Our aim is a crystal with a Young's modulus of 528 GPa, within 9 GPa, among 11 crystals that contain phosphorus. We calculate candidates one after the other with PET-MAD-S 1.6 in UPET 0.3.1. For each candidate, the mean nearest-neighbour distance is already known from earlier calculations:

```
candidate        structure  mean nearest-neighbour distance (Å)
Li8PH2N                I-4                                 1.99
ScGaP2                R-3m                                 2.59
AlP            zinc blende                                 2.37
TaNbP2               P-6m2                                 2.54
Ta3NbAs2P2              Cm                                 2.55
Ga4In6SbAs3P6           Pm                                 2.50
B3PN2                 Imm2                                 1.65
La3AlP               Pm-3m                                 3.00
In3As2P               P3m1                                 2.60
Cd2PI                 P3m1                                 2.60
ZrPN3                 Amm2                                 1.74
```

The search relies on earlier results for crystals that contain phosphorus, in which a larger mean nearest-neighbour distance mostly comes with a lower Young's modulus.

The search begins with In3As2P. Its Young's modulus is 67 GPa. The result is too low, so we move to a crystal with a smaller mean nearest-neighbour distance: ZrPN3, with 1.74 Å. It gives 183 GPa. The last value lies below the target, so the next candidate needs a smaller mean nearest-neighbour distance. We choose B3PN2 (1.65 Å), which gives 533 GPa. The result identifies this crystal as the one sought, which completes the search.